Target: an in-plane stress of -2.422 GPa for AlGaInP3 (Imm2), within 0.200 GPa. The biaxial strain in the (001) plane is varied, and each run is calculated with PBE in Quantum ESPRESSO. The available settings are limited to -2, -1, +1 and +2 %.

At +2 %, the first run yields 2.104 GPa. Because more stretching needs more tensile stress, a value that is too high points to the next setting, +1 %. It gives 1.087 GPa.

A straight line through the two latest results meets the target near -2.5 %, so -2 % is run next. It gives -2.396 GPa. With the target of -2.422 GPa met within tolerance, no further run is needed. The search took three runs.

Summary of all runs in order of execution:

```
strain (%)  in-plane stress (GPa)
2                           2.104
1                           1.087
-2                         -2.396
```